**Determination of the pressure that sets the lattice parameter c of ThLi2N2 (P-3)**

Target: a lattice parameter c of 5.4300 Å for ThLi2N2 (P-3), within 0.0080 Å. Parameter: pressure. Method: r2SCAN+rVV10 in the unnamed plane-wave code. Settings other than 0, 3, 6 and 9 GPa cannot be run.

Run 1 at 0 GPa gives 5.4845 Å. The last value is too high. Because pressure usually shortens the lattice parameters, the search moves to 6 GPa. The result there is 5.3764 Å. A straight line through the last two points meets the target at about 3.0 GPa, so the next run is at 3 GPa, the nearest available setting. It gives 5.4277 Å. This meets the target of 5.4300 Å within the tolerance, and the search stops here.